### Searching films that contain tantalum for a chosen density of states near the Fermi level

Which of 10 films that contain tantalum had a density of states near the Fermi level of 0.336 states/eV per atom, within 0.020 states/eV per atom? The density of states near the Fermi level was calculated for one candidate at a time with PBEsol in VASP.

For each candidate, the mean nearest-neighbour distance was known from previous calculations. These values are collected in the following table.

\begin{tabular}{lrrr}
\hline
candidate & crystal structure & film & mean nearest-neighbour distance (Å) \\
\hline
Ta3W2C5(11-20) & – & 8 Å, W at the surface & 2.1145 \\
Ta2SeC(010) & Imm2 & 9.7 Å & 2.2915 \\
TaW2Mo(010) & – & 9 Å, Ta at the surface & 2.6752 \\
TaNbC(11-20) & P3m1 & 4.7 Å & 2.0926 \\
TaN(10-10) & P-62m & 12.0 Å & 2.0760 \\
TiTaSi2(11-20) & P-6m2 & 7.3 Å & 2.5809 \\
TaNb2Ru9(0001) & P-3m1 & 13.3 Å & 2.6436 \\
TaSiC2(11-20) & P3m1 & 6.4 Å & 1.8898 \\
TaNbCN(11-20) & R3m & 7.8 Å & 2.0934 \\
TiTaRu2(110) & P4/mmm & 4.3 Å & 2.5444 \\
\hline
\end{tabular}

Among films that contain tantalum, a larger mean nearest-neighbour distance had mostly gone together with a higher density of states near the Fermi level in earlier results. The search made use of this. TaNbC(11-20) was calculated first. Its density of states near the Fermi level came to 0.805 states/eV per atom. Too high, and the search moved to a smaller mean nearest-neighbour distance, choosing TaSiC2(11-20) (1.8898 Å), which gave 0.280 states/eV per atom. The result fell short, so a crystal with a larger mean nearest-neighbour distance came next. TaN(10-10), at 2.0760 Å, gave 0.343 states/eV per atom. That was close enough to 0.336 states/eV per atom, so this crystal was the one the search had been looking for. It took three runs.